The question for BN (wurtzite) is which biaxial strain in the (0001) plane puts its density at 3.367 g/cm³, allowing 0.010 g/cm³ either way. We find out with PBE+D3(BJ) calculations in CP2K 2026.2. Only the settings 0, +1, +2 and +3 % were available for the calculations.

The search begins at +1 %, with a result of 3.430 g/cm³.

The value so far is too high. Since stretching a crystal usually lowers its density, the next setting should lie on the side that corrects this, so we try +2 %, which gives 3.367 g/cm³. Since the result now agrees with the target within the tolerance, no further runs are needed.